The biaxial strain in the (10-10) plane at which the in-plane stress of AlSb (wurtzite) attains −0.984 GPa, to within 0.200 GPa, is to be determined. For this purpose, calculations are carried out with PBE using CP2K. The settings open to calculation are restricted to -2, -1, +1 and +2 %.

The first run, at +1 %, gives 1.024 GPa. Because the current result is too high and more stretching needs more tensile stress, the search proceeds to −1 %. The value found there is −1.081 GPa. Since this falls within the tolerance, the search is complete, two runs having been made.